Selection from crystals of space group P4/mmm on the basis of elastic constant C11

Which of 11 crystals of space group P4/mmm has an elastic constant C11 of 90.37 GPa, within 10.00 GPa? Candidates are calculated one by one, using PET-MAD-S 1.6 in UPET 0.3.1. Earlier calculations give the following values of mean nearest-neighbour distance for the candidates.

```
candidate  mean nearest-neighbour distance (Å)
NbW3                                     2.774
Na2TiCrO6                                1.988
NbPtRu2                                  2.749
CsSnICl2                                 3.085
Hf2SeSCl4                                2.484
CsSnI2Br                                 3.256
TiAl2Ag                                  2.814
Hf2TaNbC4                                2.265
Ag2BrF                                   2.605
TiNbSi2                                  2.545
ZnInAg6                                  2.867
```

For crystals of space group P4/mmm, previous results indicate that the elastic constant C11 is mostly lower where the mean nearest-neighbour distance is larger. The choice of the next candidate follows this trend.

First candidate: NbW3, giving an elastic constant C11 of 335.29 GPa. Since the value is too high, the search moves to a larger mean nearest-neighbour distance and takes CsSnI2Br (3.256 Å), which yields 39.28 GPa. The last two results, joined by a straight line, point to a mean nearest-neighbour distance of about 3.173 Å. CsSnICl2, with 3.085 Å, is the closest remaining candidate and gives 47.46 GPa. Next comes ZnInAg6, chosen for its smaller mean nearest-neighbour distance of 2.867 Å because the last result was too low, and it yields 92.86 GPa. The result lies within tolerance of the target of 90.37 GPa, so the search closes with this crystal.